## Looking through crystals with the zinc-blende structure for a target value of width of the top valence band

Goal: among 11 crystals with the zinc-blende structure, find one with a width of the top valence band of 1.97 eV (tolerance 0.20 eV). Each candidate is calculated separately in the unnamed plane-wave code at the PBE level.

The table below gives the volume per atom of the candidates as found in earlier calculations.

```json
[
  {"candidate": "NaCl", "volume per atom (Å³)": 30.6},
  {"candidate": "BAs", "volume per atom (Å³)": 13.9},
  {"candidate": "BeSe", "volume per atom (Å³)": 17.4},
  {"candidate": "AlP", "volume per atom (Å³)": 20.9},
  {"candidate": "CsI", "volume per atom (Å³)": 83.5},
  {"candidate": "BN", "volume per atom (Å³)": 6.0},
  {"candidate": "BeTe", "volume per atom (Å³)": 22.7},
  {"candidate": "BiB", "volume per atom (Å³)": 21.1},
  {"candidate": "BP", "volume per atom (Å³)": 11.8},
  {"candidate": "CsBr", "volume per atom (Å³)": 68.7},
  {"candidate": "AlN", "volume per atom (Å³)": 10.7}
]
```

Among crystals with the zinc-blende structure, a larger volume per atom mostly goes with a smaller width of the top valence band, according to earlier results. The choice follows this. The first calculation, for CsI, gives 0.13 eV. The result lies below the target. The next candidate therefore has a smaller volume per atom: CsBr, at 68.7 Å³, which gives 0.18 eV. To bring the value up, NaCl is chosen (volume per atom 30.6 Å³, smaller). Result: 0.33 eV. The result is below target. Next comes BP, whose volume per atom is smaller at 11.8 Å³, and it gives 5.43 eV. A straight line through the last two results puts the target at a volume per atom of about 24.6 Å³. Nearest among those left is BeTe (22.7 Å³), which gives 3.12 eV. Stopping here. Between 22.7 Å³ and 30.6 Å³ is where the volume per atom of the wanted crystal should be, judging by the results and the search rule, yet every remaining candidate falls outside that range. BeTe came closest, with 3.12 eV. The target was 1.97 eV.